A target Young's modulus among crystals that contain silicon

Among 12 crystals that contain silicon, which has a Young's modulus of 105.4 GPa? We accept a deviation of 9.0 GPa. The Young's modulus comes from MACE-MPA-0+D3(BJ) calculations in MACE, one candidate at a time.

The volume per atom of every candidate is known from earlier calculations. The table lists them.

| candidate | volume per atom (Å³) |
|---|---|
| Si5PbN8 (R-3m) | 9.4 |
| Zn4SiGeO8 (I-4) | 12.0 |
| Zn4SiSnO8 (F-43m) | 10.9 |
| Si2GeO6 (C2) | 13.0 |
| Ag2HgSiTe4 (I-42m) | 31.1 |
| ZrSiTe (P4/nmm) | 20.4 |
| ScSiSe3 (R-3) | 23.4 |
| Mg2SiGeO6 (R3) | 9.3 |
| MgZnSiO4 (I2_12_12_1) | 11.5 |
| Mg3ZnSi4As8 (P1) | 23.0 |
| SiGeSn2O8 (I-4) | 10.2 |
| YScSiGeO7 (P1) | 12.8 |

A guide for crystals that contain silicon: when the volume per atom is larger, the Young's modulus is mostly lower. Earlier results show this. First comes Si2GeO6, with a result of 90.3 GPa. Since the value is too low, the next candidate has a smaller volume per atom. That is Zn4SiGeO8, with 12.0 Å³. Its result is 104.4 GPa. The target was 105.4 GPa, and this crystal meets it. We stop after two runs.